## Finding a crystal with a set effective electron mass among crystals that contain hafnium

We are looking among 9 crystals that contain hafnium for one with an effective electron mass of 1.74 mₑ, to within 0.06 mₑ. Each candidate is calculated separately with LDA+U in SIESTA 5.4.2. Keep in mind that the geometries were taken from an r2SCAN relaxation done beforehand.

The following table collects the minimum direct gap of the candidates from earlier calculations.

| candidate | structure | minimum direct gap (eV) |
|---|---|---|
| HfSi2GeO8 | P-1 | 2.561 |
| HfTiO4 | Pc | 3.219 |
| HfSnO4 | Pnc2 | 2.843 |
| HfPbO3 | cubic perovskite | 2.384 |
| Sr2HfTiO6 | Pmm2 | 2.976 |
| HfGe3O8 | C2/m | 1.794 |
| Sr2HfTiO6 | Amm2 | 3.181 |
| ZrHfO4 | Pc | 3.999 |
| Sr3HfTiO7 | I4mm | 2.440 |

To pick candidates we lean on earlier results for crystals that contain hafnium: those with a larger minimum direct gap mostly have a larger effective electron mass. For Sr2HfTiO6 (Pmm2), the first candidate, the effective electron mass is 1.28 mₑ. The result is below the target. We move to a larger minimum direct gap and pick HfTiO4 (3.219 eV), which gives 1.72 mₑ. The result lies within the tolerance, so this crystal is the one we wanted.